Target: a minimum direct gap of 1.9 eV, within 0.1 eV. Candidates: 11 crystals that contain arsenic. Each is calculated in turn with HSE06@PBE in GPAW. Structures were not relaxed in this step. They had been relaxed beforehand with PBE. For each candidate, the mean atomic mass is already known. It is given below.

| candidate | mean atomic mass (u) |
|---|---|
| BaPbAsI (Pmm2) | 136.59 |
| Al3Ga3AsP5 (Pmm2) | 43.33 |
| K4Li2AsP (Amm2) | 34.52 |
| Al3Ga3As5N (Pmm2) | 56.56 |
| Na2TaAsO6 (R-3) | 39.78 |
| Al2GaBAs4 (Cm) | 54.27 |
| Al3In3As2P4 (Cm) | 58.26 |
| Al2AsP (R3m) | 39.96 |
| GaInAsP (P3m1) | 72.61 |
| BaCaYAsO6 (F-43m) | 43.72 |
| Al6Sb2AsP3 (C2) | 47.77 |

Earlier results for crystals that contain arsenic show a trend. Those with a higher mean atomic mass mostly have a smaller minimum direct gap. This guides the choice of candidates.

First, BaCaYAsO6 is tried. Its minimum direct gap is 5.2 eV. The value lies above the target. So the next candidate should have a higher mean atomic mass. GaInAsP is chosen, at 72.61 u. Its result is 0.7 eV. The target should lie near a mean atomic mass of 64.91 u, by a straight line through the last two results. Al3In3As2P4 has 58.26 u, the nearest value left. The calculation gives 1.9 eV. This crystal matches the target of 1.9 eV. The search is complete after three runs.